For MgSiO3 (R-3), which biaxial strain in the (0001) plane gives a band gap of 5.7 eV, within 0.1 eV? We answer this with calculations in FLEUR MaX-R8.1, using PBE. Before these calculations, the structures were relaxed with PBEsol. Runs are possible at -1.5, 0, +1.5 and +3 % and at no other settings.

We begin at -1.5 %, which gives 6.4 eV. With the first setting already at the limit of the range and its result too high, every remaining candidate lies on one side. Next in line is 0 %, with a result of 6.1 eV.

A linear estimate from the last two runs puts the target at roughly +2.0 %. We therefore run at +1.5 %, the closest available setting, and obtain 5.7 eV. Since this is close enough to 5.7 eV, the search ends at this point.

For reference, the runs are gathered below in the sequence in which they were performed.

| strain (%) | band gap (eV) |
|---|---|
| -1.5 | 6.4 |
| 0 | 6.1 |
| 1.5 | 5.7 |